This section looks for a crystal among 9 crystals that contain tantalum whose elastic constant C44 is 188.71 GPa, give or take 6.00 GPa. Candidates are calculated one by one with PET-OMAD-S in UPET 0.3.1.

Earlier calculations give the formation energy of each candidate, as listed below.

```
candidate           formation energy (eV/atom)
Zr2HfTaN4 (P3m1)                         -1.78
TaZn3 (Cu3Au type)                       -0.10
TaWCN (P31m)                             -0.68
ZrTa4WC6 (P3m1)                          -0.61
Ta4NbVN6 (P-6)                           -1.27
ZrTa2N3 (P-62m)                          -1.44
Ta3Nb (Fm-3m)                             0.00
TaSi5C6 (P3m1)                           -0.13
HfTaWC3 (I4mm)                           -0.51
```

The choice is guided by earlier results for crystals that contain tantalum: those whose formation energy is higher mostly have an elastic constant C44 that is lower. First up is HfTaWC3, which gives 86.86 GPa. The value falls short, so we move to ZrTa2N3, with a lower formation energy of -1.44 eV/atom, and obtain 182.77 GPa. It therefore matches the target of 188.71 GPa, and the search is complete.